**A search for a target strain normal to the plane of MgZn2O3 (I-4m2) by adjusting the biaxial strain in the (001) plane**

Calculations with PBEsol in the unnamed plane-wave code are used to find the biaxial strain in the (001) plane at which MgZn2O3 (I-4m2) has a strain normal to the plane of -1.74 %, to within 0.40 %. At settings other than -2.4, -1.2, +1.2 and +2.4 %, no runs could be done.

Starting at -2.4 % gives a value of 3.61 %.

Up to this point the value was too high. It is known that a crystal that is stretched in a plane usually gets thinner across it, so the search moved to -1.2 % and obtained 1.85 %.

A linear estimate from the last two runs puts the target at about +1.2 %, so the next run is at +1.2 %, the nearest setting available. It gives -1.93 %.

The difference from the target is within the tolerance, and the search was complete after three runs.